## Finding the pressure that gives C (P6_3/mmc) a target lattice parameter a

We look for the pressure at which C (P6_3/mmc) has a lattice parameter a of 2.458 Å, within 0.001 Å, using rev-vdW-DF2 calculations in VASP. Calculations are available only at the following settings: 0, 2, 4 and 8 GPa.

The first run, at 0 GPa, gives 2.466 Å.

So far the result is too high. It is known that pressure usually shortens the lattice parameters. The search therefore continues with 2 GPa and obtains 2.462 Å.

The linear estimate from the last two runs is about 4.0 GPa. We take 4 GPa, the nearest setting available, and obtain 2.458 Å.

This lies within the tolerance of the target, so the search ends after three runs.

For reference, the runs are repeated below in the sequence in which they were performed.

| pressure (GPa) | a (Å) |
|---|---|
| 0 | 2.466 |
| 2 | 2.462 |
| 4 | 2.458 |